### Screening crystals that contain tin for a target formation energy

Which of 12 crystals that contain tin has a formation energy of −1.8509 eV/atom, within 0.0900 eV/atom? We calculate the formation energy with PBE in CP2K, one candidate at a time. For each candidate, the volume per atom is available from earlier calculations:

```
candidate   structure  volume per atom (Å³)
GeSnO4             C2                 20.48
HgSn3S4          R-3m                 24.48
NbSn2BiO6      P4/mmm                 15.66
Si5Sn2C          Cmm2                 20.92
Si2GeSnO8          P3                 18.21
ZrV2SnH2         Pmm2                 12.68
AuSn2SbTe5       P3m1                 31.06
SnSiO4         I4_1md                 10.46
SrSnP           P-6m2                 28.88
Si5Ge5SnC          Cm                 20.98
WSnTe8           P422                 36.26
SrTi2SnO6      P4/mmm                 12.35
```

We can use a trend from earlier results for crystals that contain tin: those with a larger volume per atom mostly show a higher formation energy.

1. We start with HgSn3S4, which gives −0.3029 eV/atom.
2. The result is too high. Going to a smaller volume per atom leads us to ZrV2SnH2 (volume per atom 12.68 Å³), with a result of −0.0748 eV/atom.
3. This goes against the rule: ZrV2SnH2 is further from the target, not closer. The volume per atom evidently does not decide everything, and the search goes on. Because the last result is too high, the next choice is SnSiO4, a crystal with a smaller volume per atom (10.46 Å³). It gives −1.8573 eV/atom.

This crystal meets the target within the tolerance, and no further candidates need to be checked.